### Screening crystals of three elements for a specified formation energy

One candidate at a time, the formation energy of 12 crystals of three elements is calculated with r2SCAN in VASP until one comes to -1.6563 eV/atom, within 0.1000 eV/atom.

Each candidate's mean atomic mass is available in advance, as listed here.

```
candidate          mean atomic mass (u)
Mg3SeS2 (Cm)                      36.00
K2SiO3 (Cmcm)                     25.71
Pb2IN (R-3m)                     138.83
Li2SeO4 (P2_1/c)                  22.41
ZrPt7Si8 (Pm)                    105.09
LaSc3O6 (Imm2)                    36.98
ZrTiC2 (P4/mmm)                   40.78
Fe4SeS5 (C2)                      46.27
Mg3TeSe2 (P6_3mc)                 59.74
TiSiO4 (Pmmm)                     23.32
GaSnCl5 (Immm)                    52.24
TlSbS3 (Pnma)                     84.46
```

Trend from earlier results, limited to crystals of three elements: higher mean atomic mass, mostly higher formation energy. Candidates are picked accordingly.

Run 1 is K2SiO3. Its formation energy is -2.4536 eV/atom. Since the value is below the target, a candidate with a higher mean atomic mass follows: GaSnCl5, at 52.24 u. Result: -1.0690 eV/atom. The straight line through the last two results reaches the target at a mean atomic mass of about 40.99 u, and ZrTiC2 (40.78 u) is closest among those left. It gives -0.9509 eV/atom. Contrary to the rule of thumb, ZrTiC2 is further from the target than the previous candidate. The mean atomic mass is not the only factor. Since the value is above the target, a candidate with a lower mean atomic mass follows: Mg3SeS2, at 36.00 u. Result: -1.5925 eV/atom. With -1.5925 eV/atom, Mg3SeS2 meets the target after four runs.